**Share of Hf replaced by Zr as a control on the lattice parameter a of HfSe2 (CdI2 type)**

The question here concerns HfSe2 (CdI2 type): for what share of Hf replaced by Zr is its lattice parameter a equal to 3.7292 Å, within 0.0009 Å? I address it with PBE+D3(BJ), as implemented in the unnamed code. Calculations are available only at the following settings: 0, 25, 50, 75 and 100 %.

A first calculation at 0 % yields 3.7202 Å. I began at one end of the range of settings, and the result there was too low. All remaining candidates lie on the opposite side, so the second run uses 50 %. It gives 3.7297 Å. The result falls within the tolerance, and two runs were enough to reach it.